### Finding the biaxial strain in the (100) plane that gives NaZnSiHO4 (P2_12_12_1) a target mean nearest-neighbour distance

We want to find the biaxial strain in the (100) plane that brings the mean nearest-neighbour distance of NaZnSiHO4 (P2_12_12_1) to 1.6094 Å, give or take 0.0004 Å, using PBEsol in Quantum ESPRESSO. Runs can be done at 0, +0.75, +1.5 and +2.25 %, but not at any setting in between or beyond.

At 0 %, the first result is 1.6035 Å.

The current result is too low. Given that stretching a crystal usually moves its atoms apart, the setting +1.5 % is the sensible next step, and it yields 1.6093 Å.

This result is close enough, so no further runs are needed.